For TiSnPb2O6 (P2_1/c), the mean nearest-neighbour distance is to reach 2.116 Å, within 0.002 Å. The biaxial strain in the (001) plane needed for this is found with PBEsol calculations in the unnamed code. Values can be obtained at -1.5, 0, +1.5 and +3 %, but not in between.

At +3 %, the first run gives 2.131 Å. So far the value is too high. It is known that stretching a crystal usually moves its atoms apart. The search therefore moves to 0 %, which gives 2.104 Å. A linear estimate from the last two runs puts the target near +1.3 %. The closest available setting is +1.5 %, which gives 2.117 Å. The result is close enough to the target. The search took three runs.